This entry records a search for the biaxial strain in the (0001) plane at which W2SeS3 (P-3m1) attains a minimum direct gap of 1.84 eV to within 0.02 eV, using LDA (VWN) in FLEUR. The crystal structures used here had been relaxed beforehand with PBE+D3(BJ). Calculations for this entry are available only at -1.2, 0, +1.2 and +2.4 %.

At 0 %, the starting point, the calculation yields 1.67 eV. The value lies below the target. With only one point it is unclear in which direction to move, so the next run is at +1.2 %. It gives 1.51 eV. Taking a straight line through the previous two runs, the target falls at about -1.3 %, and the closest setting that can be used, -1.2 %, produces 1.84 eV. The value is close enough to the target of 1.84 eV, which ends the search after three runs.